We want to find the shear strain between [001] and [110] at which SrTiO3 (cubic perovskite) has a minimum direct gap of 2.536 eV, give or take 0.010 eV. To find it, we run r2SCAN in VASP. The set of possible runs is limited to 0, +1.5, +3 and +4.5 %.

The first run, at +1.5 %, gives 2.582 eV. The result is too high. To find out which direction helps, we make a second run at +3 %, which comes out at 2.510 eV. Neither +1.5 % nor +3 % gives a result within the tolerance of the goal, even though 2.536 eV lies between them and they are neighbours. The closer one is +3 %, which gives 2.510 eV. Interpolating linearly between the two results, we would expect to reach the target at about +2.5 %.